Tuning the volume per atom of ZnIn2SnO6 (P-6m2) by pressure

Here the pressure is varied until the calculated volume per atom of ZnIn2SnO6 (P-6m2) lies within 0.050 Å³ of 12.051 Å³. All runs use r2SCAN in VASP. No runs can be made between the listed settings, which are 0, 5, 10 and 15 GPa.

The search begins at 15 GPa, where the calculation gives 11.800 Å³. It is known that pressure lowers the volume per atom. With the value so far too low, the workflow continues on the side this indicates and calculates 5 GPa, which yields 12.388 Å³.

A straight line through the last two runs reaches the target at about 10.7 GPa. The nearest available setting is 10 GPa, which gives 12.075 Å³. This meets the target within the allowed tolerance, and the search ends with three runs in total.